# Finding a crystal with a chosen formation energy among crystals that contain gallium

Among 13 crystals that contain gallium, one with a formation energy of −0.262 eV/atom is sought. The tolerance is 0.060 eV/atom. Calculations run one by one with VASP 6.6.1 and PBEsol. The mean atomic mass of each candidate is already known. The table lists it.

| candidate | structure | mean atomic mass (u) |
|---|---|---|
| LuGaIn2O6 | R3 | 57.03 |
| Al3Ga2Sb3As2 | R3m | 73.55 |
| Ga3Sb2As | I-4m2 | 87.94 |
| GaInAu2S4 | P222_1 | 88.34 |
| Li2AlGa2Sn | Cm | 49.84 |
| AlGaIn4As4P2 | P1 | 76.47 |
| GaFeO3 | R32 | 34.71 |
| Ga3As2P | Cc | 65.00 |
| Y3AlGa2In2N8 | Cm | 48.43 |
| Al3Ga2As4P | R3m | 55.11 |
| Ga3In2Sb5 | I-4m2 | 104.76 |
| GaCdSbSe | R3m | 95.72 |
| GaIn7Sb7P | Cm | 109.80 |

The choice of candidate follows a rule for crystals that contain gallium. In earlier results, a higher mean atomic mass mostly came with a higher formation energy.

The first candidate is Ga3Sb2As. Its formation energy comes out as −0.157 eV/atom.

This is above the target. The next candidate should have a lower mean atomic mass. The choice is AlGaIn4As4P2 (76.47 u), which gives −0.259 eV/atom.

With −0.259 eV/atom, AlGaIn4As4P2 lies within the tolerance. The search is complete after two runs.